Of 13 crystals that contain carbon, one with a minimum direct gap of 4.352 eV, within 0.200 eV, is sought. Each candidate is calculated in turn with optB88-vdW in SIESTA 5.4.2.

Mean nearest-neighbour distance of the candidates, from earlier calculations:

```
candidate          mean nearest-neighbour distance (Å)
Si3PbC4 (P3m1)                                  1.9373
MgCN2 (R-3m)                                    1.4932
CaCN2 (R-3m)                                    1.5592
SiPbC2 (R3m)                                    1.9997
Si2CO6 (C2)                                     1.5053
SiSnC2 (R3m)                                    1.9794
TiSiC2 (R3m)                                    1.9553
SnCO4 (C2)                                      1.6756
ZrHgCO (P3m1)                                   2.0670
Si3SnC4 (P3m1)                                  1.9303
ZrC (zinc blende)                               2.2078
SiC (zinc blende)                               1.9111
Y2CN2O2 (P-3m1)                                 1.8157
```

Among crystals that contain carbon, a larger mean nearest-neighbour distance has mostly gone with a smaller minimum direct gap in earlier results. The choice of candidate follows this trend.

The first candidate is Si3PbC4. Its minimum direct gap: 1.150 eV.

Since the last result is too low, the next candidate has a smaller mean nearest-neighbour distance: CaCN2, at 1.5592 Å, giving 4.261 eV.

This crystal is the one sought, and the search ends.